Which of 12 crystals that contain molybdenum has a maximum zone-centre phonon frequency without LO shift of 376.20 cm⁻¹, within 30.00 cm⁻¹? The maximum zone-centre phonon frequency without LO shift is calculated for one candidate at a time with SevenNet-l3i5 in SevenNet.

Earlier calculations give the volume per atom of every candidate, as set out in the following table.

| candidate | volume per atom (Å³) |
|---|---|
| ZrVMo2 (P2/m) | 16.66 |
| Ga3WMo2O12 (C2/m) | 11.12 |
| NbMo (CsCl type) | 17.07 |
| NbW2Mo2 (Cm) | 16.41 |
| HfVMo2 (P2/m) | 16.62 |
| WMoN2 (P4/mmm) | 10.43 |
| Hf3Mo3Si2C4 (P-3m1) | 13.24 |
| NbAl4Mo (F222) | 15.80 |
| MoSnH2O6 (R-3) | 9.30 |
| Hf3Mo3Sn2 (R32) | 18.91 |
| Zr2HfTaMo2 (Imm2) | 19.57 |
| MoP (WC type) | 14.60 |

In earlier results for crystals that contain molybdenum, those with a larger volume per atom have mostly shown a lower maximum zone-centre phonon frequency without LO shift. The search makes use of this.

For Hf3Mo3Sn2, the first candidate, the maximum zone-centre phonon frequency without LO shift comes out at 211.67 cm⁻¹.

The result falls short of the target. The next candidate is therefore NbMo, whose volume per atom is smaller at 17.07 Å³, and it yields 169.59 cm⁻¹.

With NbMo, the search moves away from the target despite the rule of thumb, indicating that more than the volume per atom matters. With the result below the target, MoP follows, having a volume per atom of 14.60 Å³, which is smaller. Its result is 370.36 cm⁻¹.

As the value meets the target of 376.20 cm⁻¹ within the tolerance, the search ends with this crystal.